We want to find the pressure at which PdSb (NiAs type) has a mean nearest-neighbour distance of 2.732 Å, give or take 0.002 Å. To get there, we run PET-OMAD-S in UPET 0.3.1. We can only run it at 0, 1, 2 and 4 GPa, so those are the settings to pick from.

At 0 GPa, the result is 2.741 Å.

We know that pressure usually brings the atoms closer together. With the current value too high, the sensible next step is 1 GPa, and that gives 2.732 Å.

That lands inside the tolerance around the target of 2.732 Å, so we stop.